**Density of states near the Fermi level of TaBrN (Cmmm) as a function of pressure**

Calculations with PBE in VASP determine the pressure at which the density of states near the Fermi level of TaBrN (Cmmm) comes to 0.385 states/eV per atom, within 0.005 states/eV per atom. Runs are available only at 0, 4, 8 and 16 GPa.

At 0 GPa, the first result is 0.454 states/eV per atom.

The starting setting lay at the limit of the range, and its value exceeded the target. All remaining candidates lay on one side of it. 4 GPa was tried next and gave 0.411 states/eV per atom.

By a straight line through the two latest values, the target lies at about 6.4 GPa. At 8 GPa, the nearest setting, the result is 0.386 states/eV per atom.

With 0.386 states/eV per atom at 8 GPa, the target of 0.385 states/eV per atom is met after three runs.